The search covers 12 crystals that contain chromium, looking for a mean nearest-neighbour distance of 2.01 Å within 0.01 Å. I calculated the mean nearest-neighbour distance for one candidate at a time, with PBEsol in the unnamed plane-wave code. Before starting, we already had the mean atomic mass for all candidates, given in the following table.

```
candidate  structure  mean atomic mass (u)
CrCo3Si4          R3                 42.64
NbCrN2          Imma                 43.23
CrFeSe2        P-3m1                 66.45
CrMoCN         P-6m2                 43.49
LaCrPO        P4/nmm                 59.47
ZrCr2N3       I4/mmm                 39.54
Cr3P           I-42m                 46.74
Hf2CrCN2        P3m1                 74.83
CrWN2           R-3m                 65.96
TaCrN2          R-3m                 65.24
Cr2AlB2         Cmmm                 30.52
Cr2WP3         P-6m2                 63.46
```

A helpful pattern from earlier work on crystals that contain chromium is that those with a higher mean atomic mass mostly have a larger mean nearest-neighbour distance. We can use that to decide which candidate to try. Starting with CrFeSe2, the calculated mean nearest-neighbour distance is 2.52 Å. The value is too high. Going to a lower mean atomic mass leads to Cr2AlB2 at 30.52 u, which gives 2.01 Å. This is close enough to the target of 2.01 Å, so the search ends here, after two runs.